This section asks one question. What share of Lu replaced by Y gives LuNiSb (half-Heusler) a Debye temperature of 298.54 K, within 3.00 K? Runs with PET-OMAD-S in UPET settle it. Only the settings 0, 25, 50, 75 and 100 % are available for runs.

First, a run at 75 %. It gives 322.40 K. This value is too high. With only one run, the direction is open. A second run at 50 % gives 309.19 K. The last two runs suggest, on a straight line, about 30 %. So the next run is at 25 %, the nearest setting. It gives 297.91 K. This is close enough to the target of 298.54 K. The search stops here.